## A target ionisation energy among films with (010) faces that contain tellurium

One candidate at a time, PBE runs in VASP look for a crystal among 9 films with (010) faces that contain tellurium with an ionisation energy of 5.58 eV, within 0.03 eV. From earlier calculations, the candidates have the following band gaps:

| candidate | crystal structure | film | band gap (eV) |
|---|---|---|---|
| Cd2HgTe2Se(010) | Imm2 | 4.6 Å | 1.5 |
| ZnCdHgTe3(010) | Cm | 9.2 Å | 1.1 |
| Ca4TeCI2(010) | C2/m | 10.4 Å | 0.6 |
| Sb2Te2S(010) | C2/m | 6.2 Å | 0.3 |
| Si2TeC2O7(010) | – | 8 Å, Te at the surface | 1.6 |
| Sb4Te5Se(010) | C2/m | 4.2 Å | 1.4 |
| Zn2Cd2Hg2Te3S3(010) | – | 9 Å, S at the surface | 0.6 |
| P2Te3(010) | Pnma | 5.8 Å | 0.3 |
| Mg2CdHgTe4(010) | Cm | 4.7 Å | 2.1 |

Among films with (010) faces that contain tellurium, those whose band gap is larger have mostly shown a higher ionisation energy in earlier results. The search uses this as a guide.

1. First up is Ca4TeCI2(010), at 2.89 eV.
2. Since the result falls short of the target, the next candidate is chosen with a larger band gap. This is Mg2CdHgTe4(010), with a band gap of 2.1 eV, and its calculation yields 5.59 eV.

With this result the search has found its crystal, after two runs.